Adjustment of biaxial strain in the (001) plane to reach a target strain normal to the plane in Cu2SnS3 (Cc)

Calculations with PBEsol in VASP are used to find the biaxial strain in the (001) plane at which the strain normal to the plane of Cu2SnS3 (Cc) comes to -1.50 %, to within 0.20 %. Calculations are available only at -2, -1, +1 and +2 %.

Starting at -2 %, the calculation gives 1.72 %. Because a crystal that is stretched in a plane usually gets thinner across it, a value that is too high points to +1 % as the next setting. This run gives -0.79 %.

A straight line through the last two runs reaches the target at about +1.8 %. The nearest available setting lies at +2 %, where the result is -1.54 %. This lies within the tolerance, and no further runs are required.